Among 10 crystals with the fluorite structure, one is sought whose minimum direct gap equals 9.67 eV to within 0.20 eV. Calculations with HSE06@PBE in GPAW are made for a single candidate at a time. Prior to these calculations, all structures had been relaxed using PBEsol.

The candidates, with their previously known mean atomic masses, are these:

```
candidate  mean atomic mass (u)
HfO2                         70
MgF2                         21
ZrO2                         41
PbF2                         82
SnF2                         52
BaCl2                        69
CaCl2                        37
SrBr2                        82
PbCl2                        93
CaF2                         26
```

In earlier work on crystals with the fluorite structure, those with a higher mean atomic mass were mostly found to have a smaller minimum direct gap. Candidates are picked with this in mind.

Starting with BaCl2 gives a minimum direct gap of 6.96 eV. This is too low, so a crystal with a lower mean atomic mass comes next: CaF2, whose mean atomic mass is 26 u. It gives 9.79 eV. The result is within tolerance of the target, which identifies this as the crystal sought.